Sought: the pressure at which TaNbSi2 (R-3m) has a volume per atom of 15.758 Å³, within 0.080 Å³. Calculated with PBEsol in VASP 6.6.1. The available settings are limited to 0, 5, 10 and 20 GPa.

First run at 0 GPa: 16.587 Å³.
The value so far is too high. Since pressure lowers the volume per atom, the next run uses 10 GPa, which gives 15.714 Å³.
That is close enough to the target, so the search stops here.
An interpolation between runs gives about 9.50 GPa for exactly 15.758 Å³.